Search for GaInSb2 (R3m): at what share of Sb replaced by As is the volume per atom equal to 30.83 Å³, within 0.30 Å³? Each run is an LDA calculation in CP2K. Runs are available only at 0, 16.7, 66.7, 83.3 and 100 %.

Starting at 100 % gives 24.92 Å³. The first run sat at an extreme setting and came out too low. That leaves settings on one side only. 83.3 % is next. It gives 25.81 Å³. Right direction, but not far enough. So the next run is at 66.7 %. Result: 26.77 Å³. The value moved the right way, not far enough. Going on to 16.7 % gives 29.71 Å³. The last step went the right way, but not far enough. The next run is at 0 %, further on. It gives 30.77 Å³. This is within the tolerance. The search ends.